The target is an electron mean free path at 300 K of 19.9 nm for AlNi (CsCl type), with a tolerance of 0.1 nm. The setting varied is the pressure. Each run uses PBEsol in the unnamed plane-wave code. The set of possible settings was limited to 0, 1.5, 3 and 6 GPa.

We begin at 1.5 GPa. The result is 18.6 nm. The result is below the target. With only one point, the direction is unknown. A run at 3 GPa gives 19.0 nm. A straight line through the last two runs reaches the target at about 6.4 GPa. The nearest available setting is 6 GPa. It gives 19.9 nm. The tolerance is met, and the search stops after three runs.